### Finding a crystal with a target minimum optical phonon frequency among crystals of space group R3m

The task: among 14 crystals of space group R3m, find one with a minimum optical phonon frequency of 37.1 cm⁻¹, within 2.0 cm⁻¹. Each candidate takes a MACE-MPA-0 calculation in MACE 0.3.16, run one after another.

The table below lists the bulk modulus of every candidate, taken from earlier calculations.

| candidate | bulk modulus (GPa) |
|---|---|
| Zn3CdSe2S2 | 56.51 |
| Cu4PbP10 | 81.26 |
| Hf2Ti2N3 | 225.60 |
| ZrTaSiN | 129.06 |
| RbLiTa2O6 | 135.04 |
| Al4Sb2AsP | 65.77 |
| Ga4InSbP4 | 66.32 |
| BaTiO3 | 102.80 |
| Sc2Hf3C4N | 216.13 |
| V2Ga2CoRe3 | 263.19 |
| CaHfO2 | 71.10 |
| GaIn6P7 | 68.15 |
| MgZn4SeS4 | 63.62 |
| ZrHf4PC4 | 234.99 |

We can use a trend from earlier results: in crystals of space group R3m, a higher bulk modulus usually comes with a higher minimum optical phonon frequency.

Starting with Hf2Ti2N3, we get a minimum optical phonon frequency of 82.1 cm⁻¹. The result is above the target, so we move to a lower bulk modulus. The crystal RbLiTa2O6, at 135.04 GPa, gives 67.5 cm⁻¹. This lies above the target. A crystal with a lower bulk modulus comes next, namely CaHfO2 (71.10 GPa), and the result is 95.3 cm⁻¹. Against the rule of thumb, CaHfO2 took us away from the target. The bulk modulus alone does not decide the result, so the search goes on. Since the value is too high, the next candidate has a lower bulk modulus: Zn3CdSe2S2 with 56.51 GPa, giving 37.2 cm⁻¹. This is the crystal we were looking for.